## Biaxial strain in the (0001) plane required for a given volume per atom of AlBAsN (R3m)

The aim is to find the biaxial strain in the (0001) plane at which AlBAsN (R3m) has a volume per atom of 12.05 Å³, within 0.04 Å³. The volume per atom is calculated with PBEsol in VASP. For this search, runs are limited to -3, -2, -1 and 0 %.

The first run, at 0 %, gives 12.38 Å³. -2 % is chosen next because the value so far is too high and stretching a crystal usually gives it more volume. It gives 11.97 Å³. The runs at -2 % and 0 % lie on either side of the target. A run at -1 %, between them, yields 12.17 Å³. Between -2 % and -1 % there is no further setting, and the target of 12.05 Å³ lies between their two results. Neither result is within the tolerance. The best available result is 11.97 Å³ for -2 %. A straight line through both results crosses 12.05 Å³ at about -1.6 %.